## Selecting a crystal from films that contain sulfur by its ionisation energy

The task is to identify, among 12 films that contain sulfur, a crystal whose ionisation energy equals 4.24 eV within 0.09 eV. Calculations are performed with PBEsol in VASP 6.6.1 for one candidate at a time.

Earlier calculations provide the band gap for every candidate, and these values are collected in the table below.

| candidate | crystal structure | film | band gap (eV) |
|---|---|---|---|
| La3B3S2O7(010) | – | 8 Å, S at the surface | 1.97 |
| Na2SO4(001) | Fddd | 9.3 Å | 4.84 |
| Pb5TeSe2S2(11-20) | R-3m | 8.6 Å | 1.07 |
| PbSnS2(110) | P4/mmm | 11.8 Å | 0.95 |
| Hg5Se4S(11-20) | R3m | 4.3 Å | 1.15 |
| AlGaS3(010) | Cc | 6.4 Å | 2.17 |
| Bi2Sb2Te3S3(010) | Cm | 4.1 Å | 1.44 |
| MgCdS2(11-20) | P3m1 | 8.2 Å | 2.49 |
| Na2S(001) | Pnma | 16.6 Å | 1.91 |
| ZnAlPS(11-20) | R3m | 9.6 Å | 1.68 |
| NaBiS2(11-20) | R-3m | 8.1 Å | 1.80 |
| Cd5Se2S3(100) | I-4m2 | 8.4 Å | 1.45 |

For films that contain sulfur, earlier results indicate that a larger band gap mostly comes with a higher ionisation energy, so the next candidate is picked accordingly.

The search starts with ZnAlPS(11-20), whose ionisation energy is calculated to be 5.85 eV. To bring the value down toward the target, a crystal with a smaller band gap is chosen next: PbSnS2(110), at 0.95 eV, which gives 4.24 eV. Since the value falls inside the tolerance, the search ends here with this crystal as the one sought.